The question here is which of 11 crystals that contain nitrogen has an elastic constant C12 of 134.8 GPa to within 5.0 GPa. We calculate the elastic constant C12 candidate by candidate with PET-MAD-S 1.6, using UPET 0.3.1.

For reference, the table below lists the volume per atom of each candidate, taken from earlier calculations.

```
candidate         volume per atom (Å³)
In4Sb3N (P-4m2)                 28.886
MgSnN2 (P3m1)                   14.088
Hf3Si3N8 (R-3m)                 10.734
Al3GaInN5 (R3m)                 11.623
Nb4Ru2CN (P-3m1)                13.750
HfWCN (P4/mmm)                  11.013
HfTiN2 (P-6m2)                  10.515
HfMo5N6 (P-6m2)                 10.237
YN (rock salt)                  14.771
ZrSi4GeN8 (R3m)                  9.492
Hf3Ti4N7 (R-3m)                 10.444
```

In earlier results for crystals that contain nitrogen, candidates with a larger volume per atom mostly had a lower elastic constant C12, so we let the volume per atom steer the search.

Calculating MgSnN2 first, we find an elastic constant C12 of 91.8 GPa. To bring the result up, we pick a crystal with a smaller volume per atom, namely HfTiN2 (10.515 Å³), and obtain 103.6 GPa. This is too low, so we turn to a crystal with a smaller volume per atom: ZrSi4GeN8, whose volume per atom is 9.492 Å³. It gives 141.2 GPa. The result exceeds the target, which points to a larger volume per atom. We therefore take HfMo5N6 (10.237 Å³) and obtain 198.3 GPa. The result for HfMo5N6 moved away from the target, against the rule of thumb, so the volume per atom is not all that matters here. We continue the search. Being above the target, this calls for a candidate with a larger volume per atom. Hf3Ti4N7, at 10.444 Å³, gives 135.1 GPa. This meets the target of 134.8 GPa within the tolerance, so the search ends with this crystal.